The search looks for the pressure that brings the lattice parameter a of La4Y2O9 (C2/m) to 13.629 Å within 0.040 Å, using PBE calculations in CP2K. Only the settings 0, 5, 10 and 15 GPa are available for runs.

Starting at 0 GPa, the result is 13.883 Å.

With the value too high, the search moves toward 5 GPa because pressure usually shortens the lattice parameters. That run gives 13.621 Å. This meets the target 13.629 Å within the tolerance. The search ends here, after two runs.